For InAg3Au (Cm), we search for the share of Ag replaced by Pd that yields a density of states near the Fermi level of 0.403 states/eV per atom within 0.030 states/eV per atom, running PBEsol calculations in VASP. We restrict the runs to 0, 16.7, 50, 83.3 and 100 %, and no intermediate settings are computed.

The search starts at 83.3 %, where the result is 0.465 states/eV per atom. We need a second point to find the direction, as the result is too high. At 100 %, the calculation yields 0.605 states/eV per atom. The result moves away from the target. We turn to the other side, at 50 %, and obtain 0.328 states/eV per atom. The neighbouring settings 50 % and 83.3 % give results on either side of 0.403 states/eV per atom, but neither falls within the tolerance. The closer of the two is 83.3 %, with 0.465 states/eV per atom. A straight line between the two results reaches the target at about 68 %.